To find which of 13 point defects in crystals that contain potassium reaches a gap between filled and empty levels of 2.69 eV to within 0.10 eV, candidates were calculated in turn using PBE as implemented in VASP. The change in volume per atom of each candidate is known from earlier calculations and is listed in the following table.

| candidate | crystal structure | defect | change in volume (%) |
|---|---|---|---|
| KYF4 | R-3m | Na-doped, cell of 24 atoms | −3.17 |
| CsKScAgCl6 | F-43m | Hg-doped, cell of 40 atoms | 2.56 |
| K2LiAlH6 | R-3m | Cd-doped, cell of 40 atoms | 5.18 |
| CsKPtBr3Cl3 | R3m | Na-doped, cell of 36 atoms | 0.11 |
| K2PtC2 | P-3m1 | 25% Au, +2% biaxial strain in the (0001) plane | 0.15 |
| K2AgBi | Cmcm | 12.5% Ge | −1.12 |
| K2AgAs | Cmcm | Cs-doped, cell of 32 atoms | 1.71 |
| KSb2 | C2/m | 25% Sr | −5.19 |
| K6BrCl5 | P2/m | Cu-doped, cell of 24 atoms | −0.60 |
| K2O | P-3 | Cl-doped, cell of 27 atoms | 14.35 |
| KLiTa2O6 | R3 | Nb-doped, cell of 40 atoms | 0.07 |
| K4Br3Cl | Pm-3m | Se-doped, cell of 32 atoms | 0.48 |
| K2NaCl3 | P-3m1 | Cd-doped, cell of 24 atoms | 1.91 |

Earlier results for point defects in crystals that contain potassium show that those with a larger change in volume per atom mostly have a smaller gap between filled and empty levels, and this trend guided the choice.

1. The initial candidate, Na-doped CsKPtBr3Cl3, has a calculated gap between filled and empty levels of 1.57 eV.
2. The result lies below the target, and the search moves to a smaller change in volume per atom. For Na-doped KYF4 (−3.17 %) the calculation yields 7.03 eV.
3. From the last two results, a linear estimate points to a change in volume per atom of about −0.56 %. Among the crystals not yet calculated, Cu-doped K6BrCl5 lies nearest, at −0.60 %, and gives 2.89 eV.
4. The straight line connecting the two most recent results reaches the target at a change in volume per atom of about −0.48 %, so Nb-doped KLiTa2O6, with 0.07 %, is calculated next. It gives 2.63 eV.

This crystal is therefore the one that was sought, and the search ended there.